Solving for the biaxial strain in the (110) plane at which SnSe (rock salt) reaches a target volume per atom

Task: find the biaxial strain in the (110) plane that brings the volume per atom of SnSe (rock salt) to 28.579 Å³. The result may deviate by 0.080 Å³. We compute with PET-OMat-S in UPET. The available settings are -2.4, -1.2, 0, +1.2 and +2.4 %. No others can be used.

We start at −1.2 %. The result is 27.389 Å³. The value so far is too low. We know that stretching a crystal usually gives it more volume. The next setting is therefore +1.2 %. It gives 28.167 Å³. Draw a straight line through the last two points. It meets the target near +2.5 %. At +2.4 %, the closest setting, we get 28.556 Å³. This is close enough. The search is complete after three runs.